## Searching crystals that contain gold for a target transverse speed of sound

Among 8 crystals that contain gold, the question is which has a transverse speed of sound of 1.710 km/s, within 0.050 km/s. To answer it, candidates are calculated in turn with PET-OMat-S in UPET. Each candidate's mean atomic mass is known from the start and appears in the following table.

| candidate | structure | mean atomic mass (u) |
|---|---|---|
| Co3AuSn4 | C2/m | 106.08 |
| Cu5Au3Sn8 | Pm | 116.14 |
| Co3Au | Cu3Au type | 93.44 |
| GaAuO2 | R-3m | 74.67 |
| CuAuSnBi | P3m1 | 147.05 |
| Ag5Au4 | I4/mmm | 147.47 |
| Ag2AuIr | Pmm2 | 151.23 |
| InCuAu2 | I4/mmm | 143.08 |

Within crystals that contain gold, the transverse speed of sound has mostly been lower where the mean atomic mass is higher, according to earlier results. This rule, limited to crystals that contain gold, steers the choice of candidates.

For Ag5Au4, the first candidate, the calculated transverse speed of sound is 1.282 km/s. The value is too low. A lower mean atomic mass should help, so Cu5Au3Sn8 (116.14 u) is next. Its result is 1.676 km/s. This crystal meets the target of 1.710 km/s, and the search stops after two runs.